Problem: at which pressure does the birefringence of SrBi2O6 (P-31m) reach -0.273, within 0.003? We answer this with calculations using r2SCAN in the unnamed code. Only the settings 0, 3, 6, 9 and 12 GPa are available for the calculations.

At 0 GPa, the calculation gives -0.320.

A first result below the target at the outermost setting leaves only one direction open. The search therefore turns to 6 GPa and finds -0.285.

A linear estimate from the last two runs gives about 8.1 GPa. The nearest setting we can use is 9 GPa. There the value is -0.272.

The value matches the target within the tolerance. The search is complete after three runs.